The task is to find which of 14 crystals that contain silicon has a minimum direct gap of 4.855 eV, within 0.200 eV. The minimum direct gap is calculated for one candidate at a time with PBE+D3(BJ) in SIESTA. Structural relaxation preceded the calculations and was carried out with PBEsol. Known values of the mean atomic mass are available for all candidates and are given in the following table.

| candidate | mean atomic mass (u) |
|---|---|
| Si3Ge3N8 (R-3m) | 29.59 |
| SiGeN2O (P2_1) | 28.95 |
| SiO2 (P6_222) | 20.03 |
| SiGe4SnN8 (Pm) | 39.24 |
| Mg2SiS4 (spinel) | 29.28 |
| Si5GeN8 (Pm) | 23.22 |
| SiGe2SnO8 (P2/m) | 35.00 |
| SiGe3O8 (C2/m) | 31.16 |
| SiO2 (I4_1/amd) | 20.03 |
| Si3GeO8 (Immm) | 23.74 |
| Mg2SiGeO6 (Cc) | 24.53 |
| Si3N4 (P31c) | 20.04 |
| Mg2SiO4 (P-3m1) | 20.10 |
| Si3Ge3N8 (C2) | 29.59 |

Earlier results for crystals that contain silicon show that those with a higher mean atomic mass mostly have a smaller minimum direct gap. This guides the choice of candidates.

For the first candidate, Si3GeO8, the minimum direct gap comes out as 3.673 eV. With the value too low, the next choice is SiO2 (P6_222), whose mean atomic mass of 20.03 u is lower. The calculation gives 6.108 eV. From the last two results, a linear estimate locates the target at a mean atomic mass of about 21.94 u. Si5GeN8, at 23.22 u, is the closest candidate left and gives 4.239 eV. A straight line through the last two results places the target at a mean atomic mass of about 22.17 u. Of the remaining candidates, Mg2SiO4 comes closest, at 20.10 u, and gives 4.761 eV. This lies within the tolerance, which identifies this crystal as the one sought.